For CdS (zinc blende), the question is which biaxial strain in the (111) plane gives a phonon-limited hole mobility at 300 K normal to the strained plane of 24.83 cm²/(V s) within 2.00 cm²/(V s). Each run is a PBEsol calculation in Quantum ESPRESSO. The mobility also draws on other calculations: HSE06 bands from VASP, and GGA electron–phonon couplings from Quantum ESPRESSO. The entries for this crystal cover -1, 0, +1 and +2 % and no other settings.

A first calculation at +2 % yields 77.61 cm²/(V s). A value above the target at the end of the range leaves only one direction open. The run with 0 % comes next and gives 29.57 cm²/(V s). Since the last step fell short in the right direction, the search moves on to -1 %. The result is 20.65 cm²/(V s). The search ends without a setting that satisfies the tolerance. The results for the neighbours -1 % and 0 % lie on either side of 24.83 cm²/(V s). The better of the two is -1 %, at 20.65 cm²/(V s). Linear interpolation between them suggests a setting of about -0.5 %.